The task is to identify which of 11 crystals of space group Cm has an effective electron mass of 0.35 mₑ within 0.01 mₑ. Candidates are calculated one after another with PBEsol, using GPAW. The following table lists the minimum direct gap of the candidates as determined in earlier calculations.

| candidate | minimum direct gap (eV) |
|---|---|
| Al2InBiP2 | 0.5 |
| MgZnCd2Se4 | 1.0 |
| Zn3CdTe4 | 1.0 |
| Zn5HgTe6 | 0.9 |
| Al3InSn2O8 | 1.7 |
| MgZnCd2S4 | 1.6 |
| ZnAl4CdO8 | 2.0 |
| Zn5PbSe4S2 | 1.5 |
| MgZnCd2O4 | 0.4 |
| Zn10TeSe8S | 0.9 |
| ZnCdSi2O6 | 1.4 |

Earlier results for crystals of space group Cm show that those with a larger minimum direct gap mostly have a larger effective electron mass. This was used to guide the choice of candidates. For Al2InBiP2, the first candidate, the effective electron mass is calculated to be 0.07 mₑ. With the result below the target, Al3InSn2O8 is selected next for its larger minimum direct gap of 1.7 eV. This yields 0.33 mₑ. As the value falls short of the target, a candidate with a larger minimum direct gap is chosen, namely ZnAl4CdO8 (2.0 eV), which yields 0.35 mₑ. As this value lies within the tolerance of the target, the search among the crystals was concluded with this candidate.